Which pressure gives TiPbS3 (cubic perovskite) a lattice parameter a of 4.7300 Å within 0.0050 Å? Runs with r2SCAN in VASP answer this. The available settings are limited to 0, 1.5, 3 and 6 GPa.

At 0 GPa: 4.7596 Å. It is known that pressure usually shortens the lattice parameters. With the value too high, this favours 3 GPa, which gives 4.7071 Å. The last two runs, joined by a straight line, put the target near 1.7 GPa. At 1.5 GPa, the closest setting available: 4.7325 Å. The search is complete after three runs, as this result lies within tolerance.